Among 8 crystals of four elements, I searched for one whose volume per atom equals 12.5 Å³ to within 0.3 Å³, using PBE+U calculations in VASP, one candidate at a time. For all candidates, the mean atomic mass is known beforehand. The values are listed below.

| candidate | structure | mean atomic mass (u) |
|---|---|---|
| GdPt3IrAs6 | C2/c | 125.8 |
| Sr2LuFeO5 | Ima2 | 54.0 |
| Gd10CoSnSb4 | I422 | 139.8 |
| Sr3V2CoO9 | P-3m1 | 37.8 |
| MgNi3Ir4O12 | Im-3 | 58.1 |
| Sr4CrIr3O12 | P-1 | 58.6 |
| Ba3FeNiO6 | R-3c | 56.6 |
| Sc2CoBiO6 | Cc | 45.4 |

Among crystals of four elements, a higher mean atomic mass has mostly gone with a larger volume per atom in earlier results, and I chose candidates accordingly.

1. Starting with GdPt3IrAs6, I obtain 19.8 Å³.
2. The value is above the target. Moving to a lower mean atomic mass, I calculated Sr4CrIr3O12, whose mean atomic mass is 58.6 u, and found 12.5 Å³.

With this result, the crystal meets the target value 12.5 Å³, and no further candidates were needed.